### A target effective electron mass among crystals of space group Cm that contain selenium

The question is which of 12 crystals of space group Cm that contain selenium has an effective electron mass of 0.051 mₑ, within 0.007 mₑ. The effective electron mass is calculated one candidate at a time with WC in SIESTA. Earlier calculations give the band gap for every candidate. The following table lists them.

```
candidate    band gap (eV)
MgZn2CdSeS3           1.84
Cd5SeS4               0.97
Mg7Te5SeS             2.14
Zn7Te5SeS             1.12
Mg2ZnCdSeS3           2.09
Mg3Pb3Se2S4           1.02
Mg5SeS4               2.85
Cd7Te5SeS             0.52
Cd4TeSe3              0.36
Mg3CdSe4              1.95
Mg3CdSe2S2            2.17
Zn4Hg4Se3S5           0.62
```

Earlier results indicate a rule for crystals of space group Cm that contain selenium. Those with a larger band gap mostly show a larger effective electron mass. The search relies on this rule.

First, Zn7Te5SeS is calculated. The result is 0.101 mₑ.

The result exceeds the target. So we choose Zn4Hg4Se3S5, whose band gap is smaller at 0.62 eV. Its result is 0.074 mₑ.

The target is lower than this result. A candidate with a smaller band gap is therefore chosen. Cd4TeSe3, at 0.36 eV, gives 0.048 mₑ.

This is the crystal that was looked for. No further candidates need to be checked.